In this exercise we ask at which share of F replaced by Cl the volume per atom of LuYF6 (Fm-3m) reaches 24.85 Å³, within 0.50 Å³. We answer it with PBEsol calculations in GPAW. Keep in mind that results can be obtained for 0, 33.3, 50, 83.3 and 100 % only, so those are the settings we can check.

As a starting point we take 33.3 %, which gives 23.77 Å³. That is too low. From one run we cannot tell which way to go, so we try 50 % next. It gives 26.03 Å³. Settings 33.3 % and 50 % sit next to each other and bracket the target of 24.85 Å³, but both results fall outside the tolerance. So there is no setting to report, only the closest one, 33.3 %, which gives 23.77 Å³. Interpolating linearly between the two gives an estimate of about 41 %.